The question here is at which pressure the mean nearest-neighbour distance of AgW (CsCl type) reaches 2.766 Å, within 0.002 Å. Calculations with PBE in GPAW are used to answer it. Calculations can be run only at the following settings: 0, 2, 4 and 8 GPa.

Starting at 0 GPa, the calculation gives 2.783 Å. With the result too high, the choice of the next setting follows from the fact that pressure usually brings the atoms closer together. Running 4 GPa gives 2.766 Å. With this result inside the tolerance, the search for 2.766 Å is complete after two runs.